From a set of 13 crystals of space group P3m1, a crystal with a minimum direct gap of 1.28 eV, within 0.09 eV, is to be found. For this, LDA calculations in SIESTA are carried out on one candidate after another. Values of mean atomic mass, already available for each candidate, are as follows.

```
candidate  mean atomic mass (u)
ZnPbS2                       84
Si5Ge                        36
Ca2PI                        60
MgZn2CdS4                    49
Ca2AsI                       70
MgHgSe2                      96
CdPbS2                       96
Mg4SiSnO8                    27
AlGa5N6                      38
Ca2SbI                       82
CdPbTe2                     144
ScAl5N6                      22
GaInP2                       62
```

The choice of the next candidate is guided by earlier results for crystals of space group P3m1, in which a higher mean atomic mass is mostly accompanied by a smaller minimum direct gap.

The first crystal taken up is Ca2PI, and its minimum direct gap is found to be 2.08 eV.

The result lies above the target. Moving to a higher mean atomic mass, the next candidate is MgHgSe2 (96 u), which gives 0.39 eV.

From the last two results, a straight line gives a mean atomic mass of about 77 u as the estimate for the target. The candidate closest to it among those remaining is Ca2SbI (82 u), for which the calculation gives 1.96 eV.

A linear estimate through the last two points indicates a mean atomic mass of about 88 u for the target. The remaining candidate nearest to this is ZnPbS2, at 84 u, which gives 1.25 eV.

The crystal thus meets the target of 1.28 eV, and the search concludes.